Among 15 crystals that contain silver, we search for one with a minimum direct gap of 1.849 eV within 0.100 eV, calculating each candidate separately with PBE in ABINIT 10.8.3. For each candidate, the formation energy from earlier calculations is listed here.

| candidate | structure | formation energy (eV/atom) |
|---|---|---|
| Li4AgCl5 | I4/mmm | -1.56 |
| YAgO2 | R-3m | -2.09 |
| Ag2Si2O5 | P2 | -1.79 |
| AlAgSi2N4 | I-4 | -0.74 |
| InAgO2 | R-3m | -0.87 |
| Li4AgF5 | R-3m | -2.57 |
| Ag6TeSI2 | C2 | -0.13 |
| AgGaS2 | R3m | -0.34 |
| ScAgF4 | R-3m | -2.88 |
| Al5AgSe8 | F-43m | -0.74 |
| RbAgSe | I4/mmm | -0.68 |
| RbAgO | I4/mmm | -0.77 |
| LiAgF2 | Pmn2_1 | -1.92 |
| K3Cr2AgO8 | P-3m1 | -1.80 |
| AlAgO2 | R-3m | -1.94 |

For crystals that contain silver, a higher formation energy mostly goes with a smaller minimum direct gap, as earlier results show. We use this to choose.

To start, we take ScAgF4, which gives 2.575 eV. Too high, then. Next is YAgO2, whose formation energy of -2.09 eV/atom is higher, and it yields 2.167 eV. By a straight line through the two latest results, the target lies near a formation energy of -1.47 eV/atom. Trying Li4AgCl5 (-1.56 eV/atom) gives 3.804 eV. Against the rule of thumb, the result for Li4AgCl5 moved away from the target, so formation energy is not all that counts. The search continues. To bring the value down, Ag6TeSI2 is calculated (formation energy -0.13 eV/atom, higher): 0.520 eV. From a linear estimate, the target corresponds to a formation energy near -0.71 eV/atom. The closest remaining crystal is RbAgSe, at -0.68 eV/atom, and its result is 1.796 eV. Here we have found the crystal in question, and no further run is needed.